# Search over pressure for the mean nearest-neighbour distance of TiWC (P3m1)

The question was at which pressure the mean nearest-neighbour distance of TiWC (P3m1) reached 2.0874 Å, within 0.0020 Å. It was answered with PBEsol calculations in VASP 6.6.1. Runs were available for 0, 2.5, 5 and 10 GPa, and only for these.

At 0 GPa, the starting point, the result was 2.1040 Å. The value so far was too high. Because pressure usually brings the atoms closer together, the next run used 5 GPa, which gave 2.0935 Å. A straight line through the last two runs reached the target at about 7.9 GPa. The nearest available setting was 10 GPa, which gave 2.0837 Å. Between the neighbouring settings 5 GPa and 10 GPa, the results bracketed the target of 2.0874 Å, yet neither lay within the tolerance. The nearer of the two was 10 GPa, at 2.0837 Å. Interpolating in a straight line gave about 8.1 GPa for the target.